This section finds the strain along [001] under uniaxial stress at which Cs2MgH2F2 (I4/mmm) has a density of 4.21 g/cm³, within 0.01 g/cm³. The runs use PET-MAD-S 1.6 in UPET. Values can be obtained at -3, -1.5, 0, +1.5 and +3 %, but not in between.

The first run, at 0 %, gives 4.17 g/cm³.

The next run uses -1.5 % and gives 4.21 g/cm³. This choice follows from the last result, which was too low, and from the fact that stretching a crystal usually lowers its density.

With this, the target is reached. Two runs were needed in total.